At what pressure does the lattice parameter a of LuAl2BiO6 (Fm-3m) come to 7.300 Å, give or take 0.005 Å? This search answers the question with PBEsol calculations run in VASP 6.6.1. Runs are available at 0, 3, 6 and 9 GPa and at no other settings.

Starting at 0 GPa, we get a result of 7.398 Å. The value obtained so far is too high. Since pressure usually shortens the lattice parameters, the next run uses 3 GPa, which gives 7.365 Å.

Drawing a straight line through the last two points puts the target near 8.9 GPa. We run the closest available setting, 9 GPa, and obtain 7.303 Å. The result is close enough to the target of 7.300 Å, and no further runs are needed.